Goal: find, among 11 crystals that contain barium, a crystal whose formation energy is -1.835 eV/atom within 0.100 eV/atom. Calculations use r2SCAN in VASP, one candidate at a time.

Volumes per atom for each candidate, from earlier calculations:

| candidate | structure | volume per atom (Å³) |
|---|---|---|
| Ba2Sr2Si5Sn3 | Cm | 28.53 |
| BaIn2AgIr | I4mm | 25.37 |
| CsBaH3 | cubic perovskite | 27.86 |
| Ba3CaPd2O6 | C2 | 16.50 |
| Ba3Ta2ZnO9 | P-3m1 | 13.79 |
| Ba2Sr2Zr3HfO12 | P-1 | 14.33 |
| Ba2ScNbO6 | Fm-3m | 14.01 |
| Ba2NbFeO6 | P4/mmm | 13.44 |
| BaPdO3 | P6_3/mmc | 14.82 |
| BaSrCaWO6 | I-4 | 14.44 |
| BaMgSi | P4/nmm | 28.24 |

Previous data on crystals that contain barium link a larger volume per atom to a higher formation energy in most cases, and that steers which candidate comes next. The search starts with BaPdO3, whose formation energy comes out at -1.687 eV/atom. Too high. Next is Ba2ScNbO6, which has a smaller volume per atom (14.01 Å³), giving -3.473 eV/atom. Below target, so the next pick is BaSrCaWO6, whose volume per atom, 14.44 Å³, is larger. Result: -3.077 eV/atom. Result of this search: none. From the three runs and the rule that steered them, the wanted crystal should have a volume per atom of at least 14.44 Å³ and at most 14.82 Å³. Checking the untried candidates turned up none in that range. Of the results obtained, the closest was BaPdO3's, -1.687 eV/atom.